Finding the pressure that gives GaAs (zinc blende) a chosen mean nearest-neighbour distance

The question is which pressure brings the mean nearest-neighbour distance of GaAs (zinc blende) to 2.3733 Å, within 0.0040 Å. Runs with PET-OMAD-S in UPET are used to find it. Each calculation must use one of the settings 0, 2, 4 and 8 GPa. Settings outside this list are not available.

The initial setting is 0 GPa. It gives 2.4527 Å. It is known that pressure usually brings the atoms closer together. With the current value too high, this fixes the side on which the next setting lies. The run at 2 GPa gave 2.4288 Å.

A straight line through the last two runs reaches the target at about 6.6 GPa. The nearest available setting is 8 GPa, which gives 2.3735 Å. This value is within the tolerance. The search ends after three runs.